The aim is a formation energy of -3.0692 eV/atom, within 0.0300 eV/atom, among 9 crystals of space group P2/c. Each candidate gets its own HSE06 calculation in VASP 6.6.1. The table below collects the mean nearest-neighbour distance of each candidate, known from previous calculations.

| candidate | mean nearest-neighbour distance (Å) |
|---|---|
| TaVBi2O8 | 1.87 |
| VGaO4 | 1.79 |
| TaInO4 | 1.96 |
| Ca2Mg4Se3S3 | 2.67 |
| NbInO4 | 1.95 |
| VInO4 | 1.82 |
| Hf2SiGeO8 | 1.75 |
| GaInAg2O4 | 2.05 |
| TaGaO4 | 1.93 |

Earlier results for crystals of space group P2/c show that those with a larger mean nearest-neighbour distance mostly have a higher formation energy. This guides the choice among the candidates.

For GaInAg2O4, the first candidate, the calculated formation energy is -1.1979 eV/atom. Above target, so the next pick is Hf2SiGeO8, whose mean nearest-neighbour distance, 1.75 Å, is smaller. Result: -3.0656 eV/atom. Close enough to -3.0692 eV/atom. This crystal is the one, found after two runs.